This page records a search for the strain along [11-20] under uniaxial stress that gives Cd2PI (P3m1) a volume per atom of 31.16 Å³, within 0.01 Å³. All runs were made with PBEsol in VASP. Only the settings 0, +1, +2 and +3 % can be used for the runs.

The first run is made at 0 %, and 30.96 Å³ is obtained. Because stretching a crystal usually gives it more volume, a value that is too low indicates on which side the next setting should lie. The setting +2 % was taken and yielded 31.16 Å³. With this, the target of 31.16 Å³ is met within the tolerance, and the search is ended.